# Locating the biaxial strain in its plane at which BiSbI6 (single layer) reached the desired electron affinity

The question was at which biaxial strain in its plane the electron affinity of BiSbI6 (single layer) would reach 3.68 eV, within 0.01 eV. Calculations with HSE06 in VASP 6.6.1 were used to answer it. The atomic positions and cells had been relaxed with PBEsol before the present calculations were made. Only the settings -0.8, 0, +0.8 and +1.6 % were open to calculation.

Starting at 0 %, the calculation gave 3.73 eV. The value was too high. Since one run alone did not indicate the direction, a second one followed at -0.8 %, giving 3.68 eV. This was within the tolerance: -0.8 % gave 3.68 eV, and the target of 3.68 eV was reached after two runs.